### Looking through crystals of space group I-42d for the required volume per atom

I have 14 crystals of space group I-42d to choose from, and I want one with a volume per atom of 33.10 Å³ within 0.80 Å³. I compute the volume per atom for one candidate at a time, with PBE in VASP.

The candidates are listed below with their known values of mean atomic mass.

```
candidate,mean atomic mass (u)
AlAgS2,49.74
BeGeAs2,57.87
Zn2SiO4,31.83
BeSiN2,16.28
Sc2CdS4,47.22
Cr3Pd3C,69.61
AlAgTe2,97.51
Ca3Co3Sb4,78.41
ZnBi2S4,87.37
TlCuSe2,106.47
SnS2,60.94
AlCuO2,30.63
ZrSi2N4,29.06
La2CdTe4,128.66
```

I used a trend from earlier results for crystals of space group I-42d. Those with a higher mean atomic mass mostly also have a larger volume per atom.

The first calculation, for Zn2SiO4, gives 11.81 Å³.

The value is too low. So the next pick is La2CdTe4, whose mean atomic mass is higher, at 128.66 u. It gives 32.59 Å³.

This is the crystal I was looking for, so the search ends after two runs.